# Density of states near the Fermi level of RuB2 (Pmmn) and the thickness of a film with (100) faces required for a given value

The task is to find the thickness of a film with (100) faces at which RuB2 (Pmmn) has a density of states near the Fermi level of 0.242 states/eV per atom, to within 0.006 states/eV per atom. The answer is sought through GAM calculations in VASP. Before these calculations, the structures were relaxed with r2SCAN. Only the settings 5.7, 10, 14.3 and 18.5 Å may be used for the runs.

A first run at 14.3 Å gives 0.256 states/eV per atom. This is too high, and a single run cannot show which way to move, so a second run is made at 10 Å. It gives 0.281 states/eV per atom.

The last step went the wrong way, so the next run is at 18.5 Å, on the other side. It gives 0.241 states/eV per atom. The result meets the target within the tolerance, and the search stops here, after three runs.